The task is to find the uniaxial strain along z at which Rh (fcc) has a pressure of -4.1 GPa, within 0.3 GPa. Calculations with r2SCAN in the unnamed code provide the answer. You can run the calculation only at +0.5, +1, +1.5, +2, +2.5 and +3 %.

At +2 %, the first calculation yields -5.2 GPa. So far the result is too low. We know that stretching a crystal lowers the pressure in it. This tells us which side to search, and the next run uses +1 %, which gives -2.7 GPa. Drawing a straight line through the last two results puts the target near +1.56 %. The run at +1.5 %, the nearest setting, gives -4.0 GPa. The value is within the tolerance, and the search ends after three runs.

The following table gathers the runs described above, in the order in which they ran.

```
strain (%)  pressure (GPa)
2                     -5.2
1                     -2.7
1.5                   -4.0
```